## Selecting among crystals that contain silicon by formation energy

We look among 11 crystals that contain silicon for one with a formation energy of −0.241 eV/atom, to within 0.040 eV/atom. Each candidate is calculated separately with PBEsol in GPAW. From earlier calculations, the volume per atom of each candidate is already known:

| candidate | structure | volume per atom (Å³) |
|---|---|---|
| Ca4Si5Ge3 | R3m | 22.56 |
| Ti2TaNbV4Si8 | Amm2 | 14.08 |
| Sc2ZnSiO6 | P-6m2 | 10.88 |
| TaSiGe | Fdd2 | 15.20 |
| SiSn3 | I-42d | 23.92 |
| HfTiSi4 | Amm2 | 15.01 |
| Si2Pb3C3 | Pm | 20.94 |
| ZrWSi | Ima2 | 16.31 |
| Hf3Ti3Si2C4 | P3m1 | 13.09 |
| LaIr3SiGe | P6/mmm | 17.00 |
| Ni2PdRuSi4 | Pm | 12.95 |

In earlier results for crystals that contain silicon, candidates with a larger volume per atom mostly showed a higher formation energy. That trend guides the selection here.

First up is Sc2ZnSiO6, with a calculated formation energy of −2.734 eV/atom. That is below the target, so the next candidate should have a larger volume per atom: SiSn3, whose volume per atom is 23.92 Å³. It gives 0.116 eV/atom. A straight line through the last two results suggests a volume per atom near 22.29 Å³. Ca4Si5Ge3, at 22.56 Å³, is the nearest remaining candidate and yields −0.437 eV/atom. Result of the search: no match. The values computed so far, read against the search rule, place the required volume per atom between 22.56 Å³ and 23.92 Å³. None of the candidates we have not yet tried lies in that range. The value for Ca4Si5Ge3, −0.437 eV/atom, was the closest.